Which of the crystals of space group P-62m came closest to the wanted effective electron mass

Which of 10 crystals of space group P-62m had an effective electron mass of 0.210 mₑ, within 0.004 mₑ? To find out, we calculated the effective electron mass of one candidate at a time, using PBE in CP2K 2026.2. We began by looking up the band gap of each candidate, which earlier calculations had already provided. These values are collected here.

| candidate | band gap (eV) |
|---|---|
| Rb5AuSe3 | 0.59 |
| Cs5NaSe3 | 1.13 |
| K5LiSe3 | 1.36 |
| CaLiP | 1.54 |
| SrLiP | 1.55 |
| Rb5NaSe3 | 1.03 |
| K5NaSe3 | 1.13 |
| LiY3Se2S3 | 2.07 |
| Rb5CuSe3 | 0.30 |
| Rb5AgSe3 | 0.82 |

Our choice was guided by earlier results for crystals of space group P-62m. In those, a larger band gap had mostly come with a larger effective electron mass.

The first candidate was CaLiP, and its effective electron mass came out as 0.350 mₑ. Since the value was too high, the next candidate needed a smaller band gap. We took Rb5NaSe3 (1.03 eV), which gave 0.254 mₑ. The last two results defined a straight line, which met the target at a band gap of about 0.80 eV. We chose Rb5AgSe3 (0.82 eV) as the closest match and obtained 0.252 mₑ. We were above the target. Following the rule of thumb, we tried Rb5AuSe3, whose band gap of 0.59 eV is smaller. The result was 0.244 mₑ. Too high. We moved to a crystal with a smaller band gap and chose Rb5CuSe3, at 0.30 eV. Its result was 0.211 mₑ. Since this matched the target of 0.210 mₑ closely enough, we had found the crystal we wanted.